Matching a target electron affinity among sheets that contain selenium

The aim is to find, among 15 sheets that contain selenium, one whose electron affinity is 4.54 eV within 0.08 eV. Candidates are done one at a time, with PBEsol in GPAW. Earlier calculations give the band gap for each candidate. They are listed below.

```
candidate     band gap (eV)
HfSe3                   0.2
As2Te2Se                0.9
HgPSeS2                 1.7
Hf2Pt2Se3S5             0.9
NbReSe4                 1.3
ZrPtSn2Se4S4            0.6
Pb4Se3S                 1.2
Ga3In3Te2Se4            1.5
HgBiSe2S                0.7
Ge4Se3S                 0.9
Bi6Te6Se2S              0.8
HfPtSnSe6               0.7
SrSbSe2Cl               0.3
P2Se3                   1.7
Pb8Se5S3                1.2
```

In sheets that contain selenium, band gap and electron affinity mostly move in opposite directions, according to earlier results. So a larger band gap points to a smaller electron affinity. This guides the choice. As2Te2Se goes first and gives 4.08 eV. Since this falls short of the target, the search moves to a smaller band gap. ZrPtSn2Se4S4 has 0.6 eV and gives 5.31 eV. Joining the last two results with a straight line gives a target band gap of about 0.8 eV. Next is Bi6Te6Se2S, the closest left at 0.8 eV. It gives 4.59 eV. This meets the target. Bi6Te6Se2S has 4.59 eV, against 4.54 eV.